It is to be determined at which share of As replaced by Sb the formation energy of Al7As4P3 (C2) reaches -0.55 eV/atom, within 0.01 eV/atom. This is answered by calculations with PBE in Quantum ESPRESSO 7.5. Calculations can be performed only at 0, 25, 50, 75 and 100 %.

The search is started at 50 %, where -0.43 eV/atom is found.

This value is above the target. Since the direction of the required change cannot be inferred from a single run, a second run is made at 25 %, which gives -0.49 eV/atom.

To continue the change that moved the value toward the target, the next run is placed at 0 %. The result is -0.55 eV/atom.

This result is accepted as within the tolerance, and the search is concluded.